Calculations with r2SCAN in the unnamed plane-wave code are used to find which of 9 bromine-doped crystals has a change in volume per atom of 2.806 %. Candidates are taken one by one, and a deviation of up to 0.200 % is accepted.

Earlier calculations give the distance to the site's neighbours for each candidate, as listed below.

| candidate | crystal structure | defect | mean distance to neighbours (Å) |
|---|---|---|---|
| PbS | rock salt | Br-doped, cell of 32 atoms | 3.161 |
| LiNbO3 | R3c | Br-doped, cell of 40 atoms | 2.529 |
| Ni3Se4 | C2/m | Br-doped, cell of 28 atoms | 2.582 |
| Mo6SnS8 | R-3 | Br-doped, cell of 30 atoms | 2.579 |
| WSi2 | P6_222 | Br-doped, cell of 27 atoms | 2.729 |
| BaTiO3 | R3m | Br-doped, cell of 35 atoms | 2.487 |
| GeSnSb2Te5 | Cm | Br-doped, cell of 36 atoms | 3.166 |
| Ti3Se4 | P6_3/m | Br-doped, cell of 28 atoms | 2.703 |
| RuO2 | P4_2/mnm | Br-doped, cell of 24 atoms | 2.295 |

Previous results for bromine-doped crystals suggest a link: a larger distance to the site's neighbours mostly comes with a smaller change in volume per atom. The choice of candidates follows this.

The search starts with Br-doped GeSnSb2Te5, which gives 0.381 %.

The result is below the target. A crystal with a smaller distance to the site's neighbours is next, Br-doped WSi2 at 2.729 Å, and it gives 2.904 %.

That settles it: this is the crystal that was looked for.